One candidate at a time, calculations with r2SCAN in VASP 6.6.1 determine the density of states near the Fermi level until one of 9 crystals that contain gallium gives 0.323 states/eV per atom within 0.008 states/eV per atom. The calculations use crystal structures relaxed beforehand with another method, r2SCAN+rVV10.

Below, the table shows the mean atomic mass of each candidate, available beforehand.

```
candidate  structure  mean atomic mass (u)
AlGa2SbN2       P3m1                  52.7
Ga2Ge2Te5      P-3m1                 102.5
GaBSbAs          R3m                  69.3
Ga2Ge2S5       P-3m1                  49.4
GaBSb2          Aem2                  81.0
GaBBiAs          R3m                  91.1
Ga2TeI2O        Pmm2                  89.5
Ga4SbN3         P3m1                  55.3
Ga2TeSe2         R3m                  85.0
```

The search relies on a trend from earlier results for crystals that contain gallium: where the mean atomic mass is higher, the density of states near the Fermi level is mostly higher as well.

The first result, for AlGa2SbN2, is 0.176 states/eV per atom.

That is too low, so the next candidate has a higher mean atomic mass: GaBSb2, with a mean atomic mass of 81.0 u. It gives 0.295 states/eV per atom.

The last two results, joined by a straight line, point to a mean atomic mass of about 87.7 u. Ga2TeI2O (89.5 u) lies nearest and gives 0.124 states/eV per atom.

The result for Ga2TeI2O moves away from the target, against the rule of thumb, so the mean atomic mass does not settle the matter alone. Since the value lies below the target, the search picks Ga2Ge2Te5, whose mean atomic mass of 102.5 u is higher. It gives 0.320 states/eV per atom.

This crystal is the one the search looks for, so the search stops here.